This search looks for the biaxial strain in the (001) plane that brings the volume per atom of Be2GeSnAs4 (I-4) to 20.66 Å³ within 0.04 Å³. All runs use mBEEF in VASP. Runs are possible at -1, 0, +1 and +2 % only, so the answer has to be one of these settings.

With the setting at 0 %, the first result is 20.95 Å³.

The value so far is too high. Since stretching a crystal usually gives it more volume, the next setting is -1 %, which gives 20.66 Å³. That result lies close enough to 20.66 Å³, so no further run is needed.